### Biaxial strain in the (001) plane needed for a given in-plane stress of Ti5NbC2N2 (C2)

For Ti5NbC2N2 (C2), the biaxial strain in the (001) plane is adjusted until the in-plane stress comes to -9.256 GPa, within 0.900 GPa. The in-plane stress is calculated with PBEsol in VASP 6.6.1. Runs are available only at -2, -1, +1 and +2 %.

Run one is at -1 % and gives -4.785 GPa.
So far the result is too high. Because more stretching needs more tensile stress, the search moved to -2 %. That run gave -9.810 GPa.
This value lies close enough to the target of -9.256 GPa. The search is complete.
By interpolation, the setting for exactly -9.256 GPa is about -1.89 %.